# Target volume per atom: a search among crystals that contain tin

The question is which of 8 crystals that contain tin has a volume per atom of 11.21 Å³, within 0.50 Å³. We calculate the volume per atom one candidate at a time with PBEsol in the unnamed code. The table gives the mean atomic mass of each candidate, which is known in advance.

```
candidate            mean atomic mass (u)
Ti12In2TlSn (P-6m2)                  70.4
CdSn2Se2S (P3m1)                     90.0
Ba3HfSn2O9 (P-3m1)                   64.8
ZnSnPbSe4 (I-4)                     101.0
Fe2IrSn (F-43m)                     105.7
Cr6GeSn (P-3m1)                      62.9
SnSe2 (Fd-3m)                        92.2
Mg4Si3SnN8 (P3m1)                    25.8
```

Earlier results for crystals that contain tin show that a higher mean atomic mass mostly goes with a larger volume per atom. We use that to guide the choice.

First up is Cr6GeSn, with a volume per atom of 12.78 Å³. Above target, so on to Mg4Si3SnN8, where the mean atomic mass is lower (25.8 u). It gives 11.56 Å³. This crystal fits the requirement, which wraps up the search after two runs.